Finding a target volume per atom among crystals that contain platinum

The runs below search 14 crystals that contain platinum for one whose volume per atom is 23.0 Å³, allowing 0.2 Å³ either way. Each run covers one candidate and uses PBE+D3(BJ) in the unnamed plane-wave code.

The table below lists the mean atomic mass of each candidate, which was known before the search began.

```
candidate,mean atomic mass (u)
ZrPtSe4 (P-3m1),100
HfPtSe4 (P-3m1),115
PtTeS (P2/m),118
PtSnSe4 (P3m1),105
VPtS4 (P2/m),62
PtSb2 (P-3m1),146
PtSnS4 (P-3m1),74
PtTeS (P-6m2),118
VPt3Se7S (P3m1),102
ZrHf2PtS8 (P-1),75
TiPtSe4 (P-3m1),93
PtSeS (P1),102
NbPtTe4 (P2/m),133
NbPtSe4 (P2/m),101
```

Earlier results for crystals that contain platinum show that those with a higher mean atomic mass mostly have a larger volume per atom. This guides the choice of candidates.

PtTeS (P-6m2) is calculated first, with a result of 20.6 Å³. To bring the result up, the search picks a crystal with a higher mean atomic mass: PtSb2 (146 u). It gives 23.1 Å³. This crystal fits the search, and no further candidates are needed.